Among 11 films that contain magnesium, one with a surface energy of 2.178 J/m² (tolerance 0.050 J/m²) is sought. Each candidate is calculated in turn at the PET-MAD-S 1.6+D3(BJ) level in UPET 0.3.1. Values of mean nearest-neighbour distance for each candidate, from earlier calculations, are listed below.

| candidate | crystal structure | film | mean nearest-neighbour distance (Å) |
|---|---|---|---|
| MgZnF4(010) | Cmmm | 13.5 Å | 1.9614 |
| MgCd2O3(11-20) | P3m1 | 3.5 Å | 1.9621 |
| Mg2HgTe2Se(100) | Imm2 | 9.0 Å | 2.6670 |
| MgAl2C2(10-11) | P-3m1 | 5.2 Å | 2.0577 |
| MgSiO3(10-11) | R-3 | 7.8 Å | 1.7592 |
| SrMg2Bi2(11-20) | P-3m1 | 4.8 Å | 2.9436 |
| Mg2CdO3(100) | C2/m | 6.6 Å | 2.1144 |
| MgZnO2(11-20) | P3m1 | 9.9 Å | 1.9215 |
| Ba2MgSO6(110) | Fm-3m | 8.2 Å | 1.9311 |
| MgHg2Te2S(100) | Imm2 | 6.7 Å | 2.6238 |
| Mg6Te5Se(10-10) | P-3m1 | 10.7 Å | 2.7156 |

Earlier results show that surface energies of films that contain magnesium mostly fall as their mean nearest-neighbour distances rise. The choice of candidates follows this.

MgCd2O3(11-20) is calculated first and gives 0.975 J/m². The result falls short of the target. The next candidate has a smaller mean nearest-neighbour distance: MgSiO3(10-11) (1.7592 Å), which gives 2.156 J/m². This crystal is the one sought, and the search ends.